For Si5Ge5Sn2C2 (R3m), the transverse strain is to reach 0.21 %, within 0.04 %. The strain along [0001] under uniaxial stress needed for this is found with PET-MAD-S 1.6 calculations in UPET. The calculations cover only the settings -2, -1, +1 and +2 %.

A first run is made at +1 %. The result is -0.23 %. The result so far is too low. Since a crystal that is stretched in one direction usually shrinks across it, the next setting is -1 %. It gives 0.22 %. That is within the tolerance, so no further run is needed.